At which biaxial strain in the (001) plane does the density of Cs2AgBiBr6 (Fm-3m) come to 5.128 g/cm³, within 0.008 g/cm³? Calculations with PBEsol in GPAW give the answer. Calculations are available only at the following settings: -2.4, -1.6, -0.8 and 0 %.

The search begins with a run at 0 %. The result is 5.027 g/cm³.

We know that stretching a crystal usually lowers its density. With the value too low, the next run uses −0.8 % and gives 5.078 g/cm³.

A linear estimate from the last two runs puts the target near −1.58 %. We use the closest available setting, −1.6 %, and get 5.128 g/cm³.

This is within the tolerance, so the search stops here.